Which of 13 crystals that contain lithium has an effective electron mass of 1.041 mₑ, within 0.030 mₑ? The effective electron mass is calculated with PW91 in GPAW for one candidate at a time. The crystal structures had been relaxed with PBE before these calculations.

The table below summarises the band gap of the candidates, known from earlier calculations.

```
candidate     structure  band gap (eV)
Li2Pt4BiAsO8       P4mm            0.5
LiTaO3              R3c            3.8
Li2TaAsO6            R3            2.7
Li16Ta2N8O          R-3            3.4
Li2CdSiTe4          I-4            1.7
Li2PtH4          I4/mmm            1.8
Li16Nb2N8O          R-3            3.5
Li2HfMoO6            C2            2.6
NaLiPtH4          I-4m2            2.1
Li2ZnO2          P2_1/c            2.3
Na2LiC3N3O3          Cm            4.6
BaLi2SnSe4        I-42m            1.6
LiAg3Br2Cl2        P4mm            0.8
```

Earlier results for crystals that contain lithium show that those with a larger band gap mostly have a larger effective electron mass, which guides the choice among these candidates.

To begin with, Li2TaAsO6 is calculated and yields 0.722 mₑ. The value falls short, so the choice falls on a larger band gap: Li16Nb2N8O (3.5 eV) yields 1.054 mₑ. The crystal thus meets the target within the tolerance, and the search ended.